Matching a wanted band gap within crystals that contain scandium

Using the unnamed code with r2SCANh, we calculate the band gap of 13 crystals that contain scandium one by one until one comes to 3.405 eV, within 0.200 eV. The crystal structures had been relaxed with PBEsol before these calculations. The known mean atomic mass of all candidates is listed in the following table.

| candidate | mean atomic mass (u) |
|---|---|
| ScGaO3 (R-3c) | 32.54 |
| ScAl2Ga3As6 (P31m) | 63.14 |
| ScPtSb (half-Heusler) | 120.60 |
| ScAl2B2N5 (R3m) | 19.06 |
| ScInO3 (R-3c) | 41.55 |
| ScNiSb (half-Heusler) | 75.14 |
| ScGeSbSe4 (I-4m2) | 79.32 |
| La2ScInO6 (P2_1/c) | 53.36 |
| ScGaO3 (R3) | 32.54 |
| YScGaInN4 (R3m) | 46.80 |
| ScPdSb (half-Heusler) | 91.05 |
| La2YScO6 (P2_1/c) | 50.77 |
| La2ScAlO6 (P2_1/c) | 44.58 |

In earlier results for crystals that contain scandium, the mean atomic mass and the band gap mostly moved in opposite directions, with a higher mean atomic mass matching a smaller band gap. This informs which candidate comes next. The first result, for ScNiSb, is 0.651 eV. This is too low, so the next candidate has a lower mean atomic mass: ScInO3, with 41.55 u. It gives 3.326 eV. This is within the tolerance, so this crystal is the one sought.